At which share of Li replaced by Na does the volume per atom of LiH (rock salt) come to 12.69 Å³, within 0.30 Å³? The search answers this with PBEsol calculations in SIESTA 5.4.2. Calculations are available only at 0, 25, 50, 75 and 100 %.

At 100 %, the first run gives 13.81 Å³. The first run used an extreme setting. Its value was too high. Only settings on one side remain. The next run uses 75 %. It gives 12.51 Å³.

The tolerance is met. The search took two runs in total. An exact value of 12.69 Å³ corresponds to about 78.5 %, by interpolation between the runs.